**Crystals of space group I2_12_12_1: selection by minimum direct gap**

Among 10 crystals of space group I2_12_12_1, a crystal is sought whose minimum direct gap equals 3.537 eV, within 0.100 eV. Each candidate is calculated in turn with LDA in CP2K 2026.2.

Earlier calculations give the volume per atom of each candidate, as listed below.

```
candidate,volume per atom (Å³)
AlGaSbAs,25.0
AlAgSeS,21.7
GaAgSeS,22.0
MgGeAsP,22.7
MgPbAsP,26.5
MgSiAsP,21.6
GaAgTeS,24.4
MgSnAsP,25.4
AsNO,14.3
PNO,12.1
```

For crystals of space group I2_12_12_1, earlier results indicate that the minimum direct gap is mostly smaller where the volume per atom is larger. This trend guides the choice.

For the first candidate, AlGaSbAs, the minimum direct gap comes out as 0.789 eV. A smaller volume per atom is needed after this low result, and AsNO, at 14.3 Å³, is calculated next, giving 3.585 eV. With this value inside the tolerance, the search is complete after two runs.